The question was which strain along [100] under uniaxial stress brings the transverse strain of CdSe4S (Pmn2_1) to 0.345 %, give or take 0.060 %. I answered it with MACE-MPA-0+D3(BJ) runs in MACE. The calculations can only be done at -1.6, -0.8, +0.8 and +1.6 %, so those are the values to pick from.

First I tried -1.6 %. The result was 0.641 %.

The value is too high. From physics, a crystal that is stretched in one direction usually shrinks across it. So the next run uses +0.8 %. The result is -0.321 %.

A straight line through the two latest results hits the target near -0.86 %. The nearest setting is -0.8 %, and there the result was 0.315 %.

This lies within the tolerance of the target. The search took three runs.